Here is the question. At which pressure does the density of SnO2 (Pa-3) reach 7.30 g/cm³, within 0.01 g/cm³? We answer it with PBE calculations in VASP. Nothing between the listed points is computed. The available settings are 0, 2, 4, 6 and 8 GPa.

Start with 0 GPa. The value comes out at 7.22 g/cm³. The value came out too low. What we know is that pressure raises the density. So 2 GPa is the sensible next step. It gives 7.30 g/cm³. This meets the target 7.30 g/cm³ within the tolerance. No more runs are needed.